### Finding the pressure that gives WMoS4 (P-6m2) a chosen volume per atom

At which pressure does the volume per atom of WMoS4 (P-6m2) come to 17.1 Å³, within 0.1 Å³? I answered this with calculations using LDA in VASP. Only 0, 0.5, 1 and 1.5 GPa can be used as settings.

I started at 0.5 GPa, which gives 16.9 Å³. The value so far is too low. Since pressure lowers the volume per atom, I moved to 0 GPa, which gave 17.1 Å³. The value is within the tolerance, so the search was complete after two runs.